Finding a target effective electron mass among crystals that contain zinc

Candidates are 14 crystals that contain zinc. Want effective electron mass at 0.177 mₑ, within 0.008 mₑ. PBEsol in SIESTA 5.4.2, one at a time.

Each candidate already has a calculated minimum direct gap. The values are below.

```
candidate,minimum direct gap (eV)
MgZn2O3 (I4/mmm),2.70
TiZnCl6 (R-3),1.87
Mg4Zn4Se3S5 (R3m),1.88
MgZnCdSe3 (P3m1),1.12
ZnSiSbP (I2_12_12_1),0.40
Zn5Te4Se (I-4),1.25
Zn2CdHg2S5 (Imm2),0.71
Zn5TeS4 (I-4m2),1.42
Mg2ZnO3 (C2/m),3.34
Zn5Se2S3 (R3m),1.56
ZnTe (wurtzite),1.30
Zn3TeS2 (I-4m2),1.26
ZnCdSiO4 (Pmc2_1),1.62
MgZn4O5 (I-4),1.29
```

Earlier results on crystals that contain zinc: minimum direct gap and effective electron mass mostly rise together. A larger minimum direct gap usually means a larger effective electron mass. This guides which candidate to try. Mg2ZnO3 first. Result: 0.288 mₑ. Over target, so smaller minimum direct gap next. Candidate MgZn2O3, minimum direct gap 2.70 eV. Result: 0.228 mₑ. From the last two results, a straight line points to a minimum direct gap of about 2.16 eV. Ran Mg4Zn4Se3S5 (1.88 eV): 0.178 mₑ. This is the one. We stop here.